Among 11 crystals of space group R3c that contain oxygen, we look for a transverse speed of sound of 3.39 km/s, with a tolerance of 0.07 km/s. The transverse speed of sound is calculated with PET-OMat-S in UPET, one crystal after another.

The known mean atomic mass of each candidate is given in the following table.

<table>
<tr><th>candidate</th><th>mean atomic mass (u)</th></tr>
<tr><td>LiNbO3</td><td>30</td></tr>
<tr><td>MgTiO3</td><td>24</td></tr>
<tr><td>MnSnO3</td><td>44</td></tr>
<tr><td>NaNbO3</td><td>33</td></tr>
<tr><td>ZnSiO3</td><td>28</td></tr>
<tr><td>CrRuO3</td><td>40</td></tr>
<tr><td>LiTaO3</td><td>47</td></tr>
<tr><td>ZrMnO3</td><td>39</td></tr>
<tr><td>MnPtO3</td><td>60</td></tr>
<tr><td>ScAlO3</td><td>24</td></tr>
<tr><td>CrCoO3</td><td>32</td></tr>
</table>

In earlier results for crystals of space group R3c that contain oxygen, a higher mean atomic mass usually came with a lower transverse speed of sound. The search makes use of this.

The search begins with CrCoO3. Its calculated transverse speed of sound is 4.56 km/s. Since the value is too high, we move to LiTaO3, which has a higher mean atomic mass (47 u). The result is 3.43 km/s. This crystal meets the target of 3.39 km/s, so the search stops after two runs.